### Choosing the share of Pb replaced by Sn that gives PbTe (rock salt) a target longitudinal speed of sound

The share of Pb replaced by Sn is varied until the longitudinal speed of sound of PbTe (rock salt) lies within 0.03 km/s of 3.69 km/s. The longitudinal speed of sound is obtained with PBEsol in Quantum ESPRESSO 7.5. Only the settings 0, 25, 50, 75 and 100 % are available for calculation.

Starting at 50 %, the result is 3.38 km/s. This value is too low. One run does not show which way to move, so a second run is made at 75 %. It gives 3.52 km/s. The direction was right, but the step was short. At 100 %, further on, the result is 3.71 km/s. The target is met within the tolerance. The search ends with this run.